### Finding the biaxial strain in the (0001) plane that gives BeCdSeS (P3m1) a chosen band gap

The task is to find the biaxial strain in the (0001) plane at which BeCdSeS (P3m1) has a band gap of 0.73 eV, give or take 0.02 eV. We use optB86b-vdW in VASP and try one setting after another. Only -2.25, -1.5, -0.75 and 0 % are available as settings for the runs, and any answer must be chosen from among them.

We begin with a first run at 0 %, which gives 0.94 eV.

Since the first run sat at the edge of the available settings and its value was too high, all remaining candidates lie on one side. Of these, −1.5 % comes next, and it gives 0.74 eV.

That result is close enough to the target, 0.73 eV, and the search ends after two runs.